### Pressure as a handle on the lattice parameter a of Mg3Zn2CdO6 (P3m1)

In this exercise, the pressure is varied until the lattice parameter a of Mg3Zn2CdO6 (P3m1) lies within 0.002 Å of 3.029 Å. The lattice parameter a is calculated with PBEsol in VASP 6.6.1. Runs can only be set up at the following settings: 0, 2.5, 5 and 7.5 GPa.

A first calculation at 5 GPa yields 3.016 Å.

So far the result is too low, and it is known that pressure usually shortens the lattice parameters. The search therefore continues with 0 GPa and obtains 3.045 Å.

Drawing a straight line through the last two results gives an estimate of about 2.8 GPa. We run at 2.5 GPa, the nearest available setting, and get 3.030 Å.

Since this is within the tolerance, no further runs are needed. In total the search took three runs.